Candidates: 10 aluminium vacancies. Target defect formation energy 1.941 eV ± 0.400 eV. One calculation per candidate, PET-OMat-S, UPET.

Earlier calculations give the following outward shift of the neighbours for the candidates.

| candidate | crystal structure | defect | mean outward shift of neighbours (Å) |
|---|---|---|---|
| Al3In2As3P2 | R3m | Al vacancy (next to 1 As and 3 P), cell of 29 atoms | 0.03 |
| Al3InO6 | R3 | Al vacancy (site 1 of 3), cell of 39 atoms | 0.19 |
| Al4CoCu2Ir | Cmm2 | Al vacancy (site 3 of 3), cell of 31 atoms | -0.03 |
| AlInAs2 | Pmn2_1 | Al vacancy, cell of 31 atoms | -0.22 |
| Al2AsP | R3m | Al vacancy (next to 3 As and 1 P), cell of 27 atoms | -0.16 |
| Al8Cd2NiPt | P2/m | Al vacancy (next to 3 Cd and 1 Pt), cell of 23 atoms | -0.43 |
| GaAl3N4 | P3m1 | Al vacancy (site 1 of 3), cell of 31 atoms | 0.21 |
| Al2In4AsP5 | Pm | Al vacancy (next to 4 P), cell of 23 atoms | 0.39 |
| AlGaO3 | Cm | Al vacancy (6-fold site), cell of 29 atoms | 0.25 |
| AlInB2P4 | R3m | Al vacancy, cell of 31 atoms | -0.27 |

Earlier results for aluminium vacancies show that a larger outward shift of the neighbours mostly goes with a higher defect formation energy. This guides the choice of candidates here. Run 1, the Al vacancy in Al2AsP: defect formation energy 4.179 eV. Above target, so smaller outward shift of the neighbours next: the Al vacancy in AlInB2P4, outward shift of the neighbours -0.27 Å, gives 2.545 eV. Too high, so the search moves to a smaller outward shift of the neighbours. The Al vacancy in Al8Cd2NiPt, with -0.43 Å, gives 0.146 eV. Result of the search: none. The target was 1.941 eV, and the results together with the guiding rule narrowed the outward shift of the neighbours of the wanted crystal to the range -0.43 Å to -0.27 Å. The untried candidates all lie outside it. Of the three runs made, the one for the Al vacancy in AlInB2P4 came nearest, with 2.545 eV.